**A survey of films that contain selenium in search of a wanted electron affinity**

Suppose we need a crystal with an electron affinity of 3.24 eV, within 0.06 eV, from a set of 12 films that contain selenium. Calculations with PBE in GPAW are done for one candidate after another. The geometries used here come from an earlier relaxation with PBEsol.

The table below lists the band gap of each candidate, taken from earlier calculations.

| candidate | crystal structure | film | band gap (eV) |
|---|---|---|---|
| Pb3SeS2(11-20) | P-3m1 | 8.4 Å | 1.23 |
| Os3Se4S2(001) | – | 9 Å, S at the surface | 0.27 |
| Cd5SeS4(100) | Imm2 | 4.2 Å | 2.26 |
| ZnSe(10-10) | wurtzite | 3.5 Å | 2.57 |
| Hf3Se2O4(100) | – | 8 Å, Se at the surface | 0.87 |
| TeSe2(10-11) | – | 10 Å, Se at the surface | 0.24 |
| Sn2PbTe2Se(11-20) | P3m1 | 4.4 Å | 1.07 |
| InTlSe2(101) | I4/mcm | 5.2 Å | 1.43 |
| Mg2HgTe2Se(100) | Imm2 | 4.5 Å | 1.91 |
| CdHg2Se3(11-20) | P3m1 | 8.7 Å | 0.83 |
| InCuSe2(110) | I-42d | 6.1 Å | 0.70 |
| BiSbSe3(010) | Cc | 14.9 Å | 0.65 |

For films that contain selenium, a larger band gap mostly goes with a smaller electron affinity, as earlier results show. We use this to choose among the candidates.

Starting with BiSbSe3(010), we obtain 3.88 eV.

The result is too high. Following the rule of thumb, we pick InTlSe2(101), which has a larger band gap of 1.43 eV, and obtain 3.22 eV.

This is the crystal we wanted, and the search ended after two runs.